# Search over biaxial strain in the (11-20) plane for a target density in Zr3Hf2O10 (R-3m)

Our aim was to locate the biaxial strain in the (11-20) plane at which Zr3Hf2O10 (R-3m) has a density of 7.791 g/cm³, allowing a deviation of 0.020 g/cm³, and we did this through a series of PBE calculations in VASP 6.6.1. The calculations could only be carried out at -1.5, 0, +1.5 and +3 %, so the answer has to be read from these settings.

We began at 0 % and obtained 7.918 g/cm³.

The value obtained so far was too high, and since stretching a crystal usually lowers its density, the search moved to +3 %, which gave 7.660 g/cm³.

Following a straight line through the previous two results, we expected to meet the target at about +1.5 %. The closest available setting, +1.5 %, gave 7.790 g/cm³.

This lies within the tolerance, so the search ended here after three runs.